## Selecting a crystal from bismuth-doped crystals by its substitution energy

The question in this part is which of 11 bismuth-doped crystals has a substitution energy of 0.900 eV, within 0.070 eV, where the substitution energy is calculated for one candidate at a time with PBEsol in GPAW 26.7.0.

For each of the candidates, the distance to the site's neighbours had already been calculated previously, and the values are listed below.

| candidate | crystal structure | defect | mean distance to neighbours (Å) |
|---|---|---|---|
| SnSb2Te4 | – | Bi-doped, sheet, cell of 28 atoms | 3.14 |
| Si2GeSn | P-4m2 | Bi-doped, cell of 32 atoms | 2.71 |
| CdS | wurtzite | Bi-doped, cell of 36 atoms | 2.79 |
| Sn2TeS | R-3m | Bi-doped, cell of 28 atoms | 3.02 |
| Si4Ge5Sn | Cm | Bi-doped, cell of 30 atoms | 2.73 |
| GeTe | R3m | Bi-doped, +1% biaxial strain in the (0001) plane, cell of 32 atoms | 2.95 |
| CdCuGe | Ima2 | Bi-doped, cell of 24 atoms | 2.82 |
| Cu2ZnSnSe4 | I-4 | Bi-doped, cell of 32 atoms | 2.75 |
| Si4GeC | P3m1 | Bi-doped, −2% biaxial strain in the (0001) plane, cell of 24 atoms | 2.61 |
| GaAs | zinc blende | Bi-doped, cell of 32 atoms | 2.65 |
| Cu3SbSe4 | I-42m | Bi-doped, cell of 32 atoms | 2.74 |

Since earlier results for bismuth-doped crystals show that a larger distance to the site's neighbours generally comes with a lower substitution energy, this was used as a guide in the search.

1. The first candidate is Bi-doped GaAs, whose substitution energy comes out as 1.009 eV.
2. Because the last result is too high, Bi-doped Si2GeSn was taken next, as its distance to the site's neighbours of 2.71 Å is larger, and the calculation gives 1.210 eV.
3. Against the rule of thumb, Bi-doped Si2GeSn moved the result further from the target, which shows that the distance to the site's neighbours alone does not decide the outcome, and the search goes on. Because the last result is too high, Bi-doped Cu2ZnSnSe4 was taken next, as its distance to the site's neighbours of 2.75 Å is larger, and the calculation gives 0.924 eV.

This meets the target of 0.900 eV within the tolerance, so the search ends with this crystal after three runs.